The biaxial strain in the (110) plane at which the density of CsKAgBiBr6 (F-43m) reaches 4.46 g/cm³ within 0.01 g/cm³ is sought. It is determined by PET-MAD-S 1.6 calculations with UPET. Only 0, +0.75, +1.5 and +2.25 % are supported as settings for new runs.

At 0 %, a value of 4.49 g/cm³ is obtained. It is known that stretching a crystal usually lowers its density. With the current value too high, +0.75 % was therefore chosen next, and 4.45 g/cm³ was obtained. With this, 4.46 g/cm³ is matched within the tolerance after two runs, and the search is closed. Interpolation between the runs places exactly 4.46 g/cm³ at about +0.563 %.